This section describes a search for the biaxial strain in the (0001) plane that brings the minimum direct gap of AlCuO2 (R-3m) to 2.855 eV, within a tolerance of 0.004 eV. All runs used rSCAN in VASP. Before these calculations, the structures were relaxed with a different method, PBEsol. Only the settings -3, -2, -1 and 0 % are accessible in these calculations.

The first run, at 0 %, gives 2.913 eV. Because the first run was made at an extreme setting and its value came out too high, the search can move in one direction only. With −2 %, the result is 2.855 eV. This value is close enough to the target of 2.855 eV, and no further runs are needed.